We look for the biaxial strain in the (10-10) plane that brings the in-plane stress of ZrBeSi (P6_3/mmc) to -2.7 GPa, within 0.2 GPa, using CHGNet 0.3.0 calculations in the chgnet package. Only the settings -1.5, -0.75, +0.75 and +1.5 % are available for calculation.

At -0.75 %, the calculation returns -1.3 GPa.

The current value is too high. It is known that more stretching needs more tensile stress, so the search shifts to -1.5 % and finds -2.6 GPa.

That meets the target of -2.7 GPa within the tolerance, so no further runs are needed.